TiN (rock salt): finding the right biaxial strain in the (111) plane for a target volume per atom

Here's the question. At what biaxial strain in the (111) plane does the volume per atom of TiN (rock salt) reach 9.40 Å³, within 0.01 Å³? We answer it with PBEsol calculations in VASP. Runs are possible at 0, +0.8, +1.6 and +2.4 %. That's the full list.

Start with +1.6 %. It comes out at 9.50 Å³. So far the value is too high. We know that stretching a crystal usually gives it more volume. So the next setting is +0.8 %. It gives 9.40 Å³. This one is within the tolerance. So we are finished. It took two runs.